Which of 13 crystals of two elements has a density of 2.80 g/cm³, within 0.50 g/cm³? We calculate the density candidate by candidate with rev-vdW-DF2 in CP2K. We start from the mean atomic mass, which is known for all candidates:

| candidate | mean atomic mass (u) |
|---|---|
| ZnSe (zinc blende) | 72 |
| TiN (rock salt) | 31 |
| Li7Ge2 (Cmmm) | 22 |
| TaPd3 (Cu3Au type) | 125 |
| TiW2 (Fmmm) | 139 |
| RuS2 (Pa-3) | 55 |
| WO3 (P4/nmm) | 58 |
| PtBi (NiAs type) | 202 |
| LiO8 (C2/m) | 15 |
| K3Sb (Fm-3m) | 60 |
| Cu3P (ReO3 type) | 55 |
| ScSb (rock salt) | 83 |
| YCd3 (Fm-3m) | 107 |

The choice follows a trend seen in earlier results for crystals of two elements. Those with a higher mean atomic mass mostly also have a higher density. For TaPd3, the first candidate, we obtain a density of 13.48 g/cm³. The result lies above the target. We move to a lower mean atomic mass and choose LiO8 (15 u), which yields 2.41 g/cm³. The value meets the target of 2.80 g/cm³ within the tolerance, so this crystal is the one we want.